The question is which of 8 films that contain lanthanum has a surface energy of 1.428 J/m², within 0.060 J/m². The surface energy is calculated with PET-MAD-S 1.6 in UPET, for one candidate at a time.

Earlier calculations give the mean nearest-neighbour distance for every candidate. They are listed below.

\begin{tabular}{lrrr}
\hline
candidate & crystal structure & film & mean nearest-neighbour distance (Å) \\
\hline
LaB5C(110) & P4mm & 11.8 Å & 1.8169 \\
LaPd2Ge2(100) & I4/mmm & 8.8 Å & 2.6004 \\
SrLa(11-20) & WC type & 3.9 Å & 3.6770 \\
LaAlTe3(100) & I-4m2 & 8.8 Å & 2.7498 \\
LaSbTe(100) & P4/nmm & 8.7 Å & 3.0757 \\
LaTe(001) & rock salt & 12.8 Å & 3.1920 \\
LaRh2B2C(100) & I4/mmm & 3.9 Å & 1.8670 \\
LaPd2Si2(100) & I4/mmm & 4.3 Å & 2.5184 \\
\hline
\end{tabular}

Earlier work on films that contain lanthanum gives a rule. A larger mean nearest-neighbour distance mostly means a lower surface energy. The search follows this rule.

The first candidate is LaRh2B2C(100). Its surface energy comes out as 1.919 J/m². The value is too high. So the search moves to a larger mean nearest-neighbour distance. The next candidate is LaPd2Si2(100) (2.5184 Å), which gives 1.395 J/m². With 1.395 J/m², LaPd2Si2(100) meets the target of 1.428 J/m². In total, two runs were needed.